### Finding the pressure that gives Re (hcp) a chosen density

At which pressure does the density of Re (hcp) come to 21.398 g/cm³, within 0.020 g/cm³? Calculations with PBEsol in SIESTA give the answer. Calculations are available only at the following settings: 0, 2, 4, 6 and 8 GPa.

The first run, at 2 GPa, gives 21.303 g/cm³. The value so far is too low. Since pressure raises the density, the next run moves to 6 GPa, which gives 21.508 g/cm³. Drawing a straight line through the last two results, we expect the target at about 3.9 GPa. The run at 4 GPa, the nearest setting we can use, gives 21.410 g/cm³. That is close enough to the target of 21.398 g/cm³, and the search ends after three runs.